Among 13 crystals that contain europium, we look for a longitudinal speed of sound of 5.724 km/s. A deviation of up to 0.080 km/s is accepted. Candidates are calculated one by one with PET-OMat-S, using UPET 0.3.1.

From earlier calculations, the mean nearest-neighbour distance of each candidate is known:

| candidate | structure | mean nearest-neighbour distance (Å) |
|---|---|---|
| Eu2MnCrSb4 | Imm2 | 2.987 |
| LaEuV2O8 | I-4m2 | 1.862 |
| EuB6 | Pm-3m | 1.868 |
| LaEuP2O8 | I-4m2 | 1.709 |
| EuSnN2 | P3m1 | 2.171 |
| KEuCu5Pd5 | Cmm2 | 2.633 |
| SrEuMg4Sb4 | P2/m | 2.983 |
| Ba2EuSi6 | P-3m1 | 2.695 |
| EuMnO2 | R-3m | 2.370 |
| EuPd2Ge2 | P4/nmm | 2.681 |
| SrEuSi3Ge | Imm2 | 2.623 |
| KEuZn5Pd5 | Cmm2 | 2.697 |
| LaEuVPO8 | I-4m2 | 1.783 |

For crystals that contain europium, a larger mean nearest-neighbour distance mostly means a lower longitudinal speed of sound. We use this to choose the next candidate.

The search begins with Ba2EuSi6, which gives 4.509 km/s. Too low. We move to a smaller mean nearest-neighbour distance and pick EuSnN2, whose mean nearest-neighbour distance is 2.171 Å. This gives 4.013 km/s. For EuSnN2, the value moved the wrong way. The mean nearest-neighbour distance alone does not decide the result. We continue. Since the result is too low, we choose a crystal with a smaller mean nearest-neighbour distance. This is LaEuP2O8, at 1.709 Å. Its result is 5.712 km/s. This meets the target. LaEuP2O8 gives 5.712 km/s. The search took three runs.